**Control of the longitudinal speed of sound of CaS (rock salt) by the share of Ca replaced by Mg**

To find where the longitudinal speed of sound of CaS (rock salt) equals 6.961 km/s within 0.040 km/s, we vary the share of Ca replaced by Mg and calculate each setting with PBEsol in Quantum ESPRESSO. We compute this quantity only at 0, 25, 50, 75 and 100 %.

Starting at 75 %, we obtain a value of 7.202 km/s. The value exceeds the target. Since one run does not reveal the direction, we calculate a second point at 25 % and obtain 6.779 km/s. The straight line through the two most recent points crosses the target at roughly 47 %. Running at 50 %, as close as the settings allow, gives 6.965 km/s. This run satisfies the tolerance and completes the search.